Screening crystals that contain indium by effective hole mass

Among 10 crystals that contain indium, which one reaches an effective hole mass of 0.54 mₑ, to within 0.02 mₑ? Candidates are calculated one by one with rev-vdW-DF2 in CP2K 2026.2. The structures used here come from earlier relaxations with PBE. For each candidate, the table below lists the band gap from earlier calculations.

| candidate | structure | band gap (eV) |
|---|---|---|
| ScAl2InN4 | R-3m | 1.466 |
| Y4Sc2AlInN8 | P1 | 0.958 |
| InBN2 | P3m1 | 0.770 |
| InPS3 | Immm | 1.444 |
| Sc4InN5 | Immm | 0.590 |
| Al3GaIn2P2N4 | P1 | 1.344 |
| Ga5InN6 | R3 | 1.103 |
| Sc3Al4InN8 | R-3m | 1.406 |
| Y2InN3 | C2/m | 1.567 |
| TaInN2F2 | P-4m2 | 1.167 |

For crystals that contain indium, earlier results suggest that a larger band gap mostly goes with a larger effective hole mass, and the choice of candidates follows this.

First candidate: Al3GaIn2P2N4, with an effective hole mass of 0.66 mₑ.

The result is above the target. I turn to a crystal with a smaller band gap, Ga5InN6 (1.103 eV), which gives 0.33 mₑ.

A linear estimate from the last two results gives a band gap of about 1.256 eV. The closest remaining candidate is TaInN2F2 (1.167 eV). Its result is 0.55 mₑ.

That matches the target of 0.54 mₑ, and the search stops after three runs.